# The lattice parameter c of MgO (P4_2/mnm) as a function of the share of O replaced by S

We seek the share of O replaced by S at which MgO (P4_2/mnm) has a lattice parameter c of 4.0612 Å. A deviation of 0.0400 Å is accepted. The lattice parameter c is calculated with LDA, using VASP. The choice of setting is limited. A run can be made at 0, 37.5, 50 and 100 % only.

The first run, at 50 %, gives 3.5509 Å. The value is too low, but one run gives no direction. A further run at 0 % is needed. It yields 3.2454 Å. The direction was wrong. We reverse and try 100 %, which yields 4.0357 Å. With 4.0357 Å at 100 %, the target is met. The search is finished after three runs.